Biaxial strain in the (010) plane needed for a given mean nearest-neighbour distance in ReMo3S8 (Imm2)

The question here is at which biaxial strain in the (010) plane the mean nearest-neighbour distance of ReMo3S8 (Imm2) reaches 2.410 Å, within 0.001 Å. It is answered with rev-vdW-DF2 calculations in VASP. Calculations for this entry are available only at -2, -1, 0, +1 and +2 %.

The opening run is made at 0 % and comes out at 2.402 Å.

The value so far is too low, and since stretching a crystal usually moves its atoms apart, the next setting to try is +2 %, which gives 2.410 Å. The result lies within the allowed deviation from the target, so the search ends after two runs.